# Which of the crystals that contain magnesium has the wanted minimum direct gap

The aim is to find, among 10 crystals that contain magnesium, one whose minimum direct gap comes to 1.7 eV, within 0.2 eV. I ran HSE03 in VASP 6.6.1 for one candidate at a time. I took the crystal structures as relaxed with r2SCAN and did not relax them again. I already had the mean atomic mass of each candidate. The list follows.

| candidate | structure | mean atomic mass (u) |
|---|---|---|
| MgScSe2I | I-4m2 | 71 |
| LuMg2TaO6 | P4/mmm | 50 |
| Mg2SeS | R3m | 40 |
| Mg6Sb3As | R-3m | 59 |
| Mg4Cd3O7 | Imm2 | 39 |
| Sr2MgSn2O7 | P-42_1m | 46 |
| MgSnN2 | P3m1 | 43 |
| MgSiN2 | P3m1 | 20 |
| MgH4Cl2O2 | C2/m | 15 |
| Sr2MgGe2O7 | P-42_1m | 38 |

Earlier results show that, among crystals that contain magnesium, a higher mean atomic mass mostly goes with a smaller minimum direct gap. This guided which candidate I tried next. The first candidate was Mg2SeS. Its minimum direct gap came out as 3.6 eV. That is too high, so I moved to a crystal with a higher mean atomic mass: LuMg2TaO6, at 50 u. It gave 1.6 eV. The value is close enough to 1.7 eV, so this crystal is the one I wanted, found after two runs.